## Search for a target density of states near the Fermi level among crystals that contain titanium

I look among 12 crystals that contain titanium for one with a density of states near the Fermi level of 0.40 states/eV per atom, to within 0.03 states/eV per atom. Each candidate is calculated in turn with revPBE in FLEUR MaX-R8.1. Structure relaxation was done earlier, with PBEsol.

Known mean atomic mass of each candidate:

| candidate | structure | mean atomic mass (u) |
|---|---|---|
| Ti2ZnPd | P4/mmm | 66.88 |
| TiC | rock salt | 29.94 |
| Ba2TiNbO6 | P4/mmm | 51.14 |
| Ti2Nb2CN3 | Cmmm | 41.95 |
| ZrTiN2 | R-3m | 41.78 |
| ZrTi2VSi4 | Cmmm | 43.78 |
| ScTi3C4 | Cmmm | 29.58 |
| Ti4AlGaC2 | P-6m2 | 39.02 |
| TiAg | P4/nmm | 77.87 |
| TiNbIr4 | F-43m | 151.61 |
| ScTiIr4 | F-43m | 143.62 |
| TiNbRu2 | P4/mmm | 85.73 |

I go by a trend from earlier results for crystals that contain titanium: the ones with a higher mean atomic mass mostly also have a higher density of states near the Fermi level. The first crystal I calculate is TiAg, with a density of states near the Fermi level of 0.45 states/eV per atom. The result is too high. Next is Ti2ZnPd, with a mean atomic mass of 66.88 u, which is lower. It gives 1.04 states/eV per atom. Against the rule of thumb, Ti2ZnPd takes me further from the target. The mean atomic mass alone does not decide it, and I go on. Since the value is too high, I pick ScTi3C4, whose mean atomic mass is lower at 29.58 u. Result: 0.27 states/eV per atom. A straight line through the last two results puts the target at a mean atomic mass of about 35.88 u. Of the candidates left, Ti4AlGaC2 is nearest (39.02 u), and it gives 0.34 states/eV per atom. The linear estimate from the last two results is a mean atomic mass of roughly 47.11 u. The closest remaining candidate is ZrTi2VSi4, at 43.78 u. Result: 0.61 states/eV per atom. Above target, so I go to ZrTiN2, with a lower mean atomic mass of 41.78 u, and get 0.39 states/eV per atom. This is the crystal sought. Search finished after six runs.